We looked for the strain along [0001] under uniaxial stress that brings the density of HfTi2Nb2N5 (R3m) to 8.44 g/cm³, with a tolerance of 0.01 g/cm³, using PBE in VASP 6.6.1. The calculations could be done at -2, -1, 0, +1 and +2 % only.

At 0 %, the result is 8.38 g/cm³. Our current value is too low. From physics we expect that stretching a crystal usually lowers its density. Following that, we chose -1 %, and it gave 8.41 g/cm³. Following a straight line through the two latest points, the target should be at roughly -2.0 %. At -2 %, the closest setting available, we get 8.44 g/cm³. We stopped here, since this result is within the tolerance. In total the search took three runs.